Screening crystals of space group P3m1 that contain nitrogen for a chosen minimum direct gap

Which of 9 crystals of space group P3m1 that contain nitrogen has a minimum direct gap of 3.203 eV, within 0.070 eV? I calculated the minimum direct gap with revPBE in GPAW, one candidate at a time. The crystal structures come from an earlier relaxation with PBE.

For all candidates, the mean atomic mass was known beforehand. It is listed here.

```
candidate  mean atomic mass (u)
YAlInN3                      45
GaInBN3                      40
Al2GaInN4                    37
AlGaInN3                     42
ScAlInN3                     38
AlGaBN3                      25
YAl2GaN4                     34
ScAl2GaN4                    28
ScGaBN3                      28
```

For crystals of space group P3m1 that contain nitrogen, earlier results indicate that a higher mean atomic mass mostly goes with a smaller value of minimum direct gap, and I chose the candidates with this in mind.

My first calculation was for ScGaBN3. The result is 2.458 eV. Since the result is too low, the next candidate has a lower mean atomic mass. I chose AlGaBN3 (25 u), which gives 3.239 eV. This crystal is the one I was looking for.